Target: a volume per atom of 14.4 Å³ (tolerance 0.1 Å³) for Al2Os (I4/mmm), to be reached by adjusting the biaxial strain in the (001) plane. Method PBE, code Quantum ESPRESSO. Only the settings -1.6, -0.8, 0, +0.8 and +1.6 % are available for runs.

A first calculation at 0 % yields 14.1 Å³. The result so far is too low, and stretching a crystal usually gives it more volume. This points to +1.6 %. Result: 14.4 Å³. This matches the target within tolerance. Two runs in total.